I wanted one of 11 crystals of space group P1 that contain selenium with a band gap of 1.06 eV, within 0.07 eV. The candidates were calculated one by one with PBEsol in VASP.

Earlier calculations give the following formation energy for the candidates:

| candidate | formation energy (eV/atom) |
|---|---|
| Ge6TeSe2S3 | -0.2114 |
| Zn4Cd6Te3SeS6 | -0.5599 |
| Pd4TeSe4S3 | -0.2762 |
| K4Se3S3 | -0.7846 |
| Al3GaTe2Se2S2 | -0.7032 |
| Zn3Cd3Te4SeS | -0.4301 |
| Cs4H4SeS3O16 | -1.5661 |
| Al2GaInSe6 | -0.6609 |
| GeSn3Se3S5 | -0.3382 |
| In4Cu4TeSe3S4 | -0.3920 |
| Ga4Te5Se | -0.3141 |

Earlier results for crystals of space group P1 that contain selenium show that a higher formation energy mostly goes with a smaller band gap, so that's a useful guide for picking the next candidate.

1. First up: Zn3Cd3Te4SeS, with a band gap of 0.27 eV.
2. That's too low, so next is a crystal with a lower formation energy: Al3GaTe2Se2S2, at -0.7032 eV/atom. It gives 1.77 eV.
3. Going by a straight line through the last two results, the target sits at roughly -0.5739 eV/atom in formation energy. Next is Zn4Cd6Te3SeS6 (-0.5599 eV/atom), the closest match left, at 0.74 eV.
4. Drawing a straight line through the previous two points, the target should be near a formation energy of -0.6044 eV/atom. The nearest remaining candidate is Al2GaInSe6, at -0.6609 eV/atom, which gives 1.27 eV.

After four runs, I have to report that the search came up empty. The results and the search rule both point to a formation energy somewhere between -0.6609 eV/atom and -0.5599 eV/atom, and there's no untried candidate in that interval. Al2GaInSe6's value of 1.27 eV was the nearest we got.